The aim is to find the biaxial strain in the (0001) plane at which Bi2TeSe (P3m1) has a density of 8.141 g/cm³ (tolerance 0.008 g/cm³). Calculations were run with PET-OMat-S+D3(BJ) in UPET. The available settings are limited to -1, 0, +1 and +2 %.

The first run, at 0 %, gives 8.232 g/cm³. It is known that stretching a crystal usually lowers its density. As the value at this point was too high, +2 % was chosen next and returned 8.135 g/cm³. This meets the target within the tolerance, and the search finished after two runs. Between the runs, an interpolated estimate for exactly 8.141 g/cm³ is +1.88 %.